The goal is an electron mean free path at 300 K of 40.3 nm for WSi2 (I4/mmm), within 0.8 nm. We vary the strain along [001] under uniaxial stress and calculate each setting with r2SCAN in the unnamed plane-wave code. We can run the calculations only at -1.5, 0, +1.5 and +3 %.

The first run, at 0 %, gives 52.6 nm. Since the value is too high and one point gives no direction, we add a run at +3 %, which yields 39.8 nm. The result falls within the tolerance, and we stop after two runs.